This section searches 11 films with (11-20) faces that contain phosphorus for one with an electron affinity of 5.04 eV to within 0.04 eV, calculating the electron affinity of each candidate in turn with PBEsol in GPAW 26.7.0. Values of the mean nearest-neighbour distance from earlier calculations are given for each candidate in the table below.

| candidate | crystal structure | film | mean nearest-neighbour distance (Å) |
|---|---|---|---|
| B3AsP2(11-20) | P3m1 | 9.8 Å | 1.9441 |
| AlInSbP(11-20) | P3m1 | 4.2 Å | 2.4326 |
| AlInBiP(11-20) | R3m | 4.3 Å | 2.4634 |
| Al2SbP(11-20) | R3m | 4.1 Å | 2.3862 |
| In2SbP(11-20) | R3m | 8.8 Å | 2.6004 |
| MgZnPI(11-20) | P3m1 | 8.5 Å | 2.4047 |
| Al2PN(11-20) | R3m | 10.3 Å | 1.9925 |
| GaP(11-20) | wurtzite | 5.8 Å | 2.3484 |
| Ga2AsP(11-20) | R3m | 8.0 Å | 2.3630 |
| Cd2PCl(11-20) | – | 9 Å, P at the surface | 2.4841 |
| AlBP2(11-20) | R3m | 8.8 Å | 2.0436 |

Among films with (11-20) faces that contain phosphorus, a larger mean nearest-neighbour distance mostly goes with a smaller electron affinity, according to earlier results. The choice of the next candidate follows this trend.

The search begins with Cd2PCl(11-20), for which the calculated electron affinity is 4.47 eV. The result is too low. GaP(11-20), with a smaller mean nearest-neighbour distance of 2.3484 Å, follows and gives 4.63 eV. By a linear estimate, the target corresponds to a mean nearest-neighbour distance of roughly 2.0007 Å. Of those left, Al2PN(11-20), at 1.9925 Å, is the closest and yields 4.16 eV. The result for Al2PN(11-20) moved away from the target, against the rule of thumb. The mean nearest-neighbour distance is therefore not all that counts. The search continues. Since the result falls short of the target, the search turns to B3AsP2(11-20), whose mean nearest-neighbour distance is smaller, at 1.9441 Å. Its result is 5.05 eV. With a deviation from 5.04 eV inside the tolerance, this crystal is the one sought.